This search aims to identify, among 12 crystals that contain bismuth, one whose minimum direct gap equals 1.08 eV within 0.10 eV. The minimum direct gap of each candidate is computed individually with rev-vdW-DF2 in VASP.

The table below lists the formation energy of each candidate, as obtained in earlier calculations.

| candidate | structure | formation energy (eV/atom) |
|---|---|---|
| InGe2BiTe5 | P3m1 | -0.1687 |
| NaBiS2 | R-3m | -0.8733 |
| GeBiSbTe4 | Pm | -0.1410 |
| Bi2TeSe2 | R-3m | -0.3047 |
| Hg3Bi2S2Cl8 | C2/m | -0.8449 |
| CdBi4Te7 | P-3m1 | -0.2406 |
| AlBiO3 | P4mm | -2.3123 |
| Bi3SbTeSe3S2 | Cm | -0.3658 |
| Zn3Bi2S2Cl8 | C2/m | -1.0105 |
| AgBiSeCl2 | Cmcm | -0.6832 |
| PbBi2Te4 | R-3m | -0.2746 |
| Ge2BiSb3S8 | R3m | -0.3474 |

For crystals that contain bismuth, the minimum direct gap is mostly smaller where the formation energy is higher, according to earlier results. This relation informs the selection.

The search starts with NaBiS2, for which the calculation gives 1.56 eV. This is above the target, so a crystal with a higher formation energy is taken next. The choice is AgBiSeCl2, whose formation energy is -0.6832 eV/atom, and it gives 1.09 eV. This lies within the tolerance, and the crystal is accordingly the one being looked for.